For SrRuO3 (I4/mcm), the biaxial strain in the (100) plane is varied until the mean nearest-neighbour distance lies within 0.0020 Å of 2.1185 Å. The mean nearest-neighbour distance at each setting is calculated with MACE-MPA-0 in MACE. Runs are available only at -2.4, -1.6, -0.8 and 0 %.

At -2.4 %, the starting point, the result is 2.0973 Å.

Because stretching a crystal usually moves its atoms apart, a value that is too low calls for a move toward -1.6 %. That run gives 2.1053 Å.

A linear estimate from the last two runs puts the target near -0.28 %. The closest setting available is 0 %, and it yields 2.1221 Å.

Since the runs at -1.6 % and 0 % bracket the target, -0.8 % is tried next and gives 2.1136 Å.

The target of 2.1185 Å lies between the results for the neighbouring settings -0.8 % and 0 %, but neither is within the tolerance. The closest is 0 %, with 2.1221 Å. A straight line between the two results reaches the target at about -0.34 %.

The table below lists all runs described above in the order in which they were made.

```
strain (%)  mean nearest-neighbour distance (Å)
-2.4                                     2.0973
-1.6                                     2.1053
0                                        2.1221
-0.8                                     2.1136
```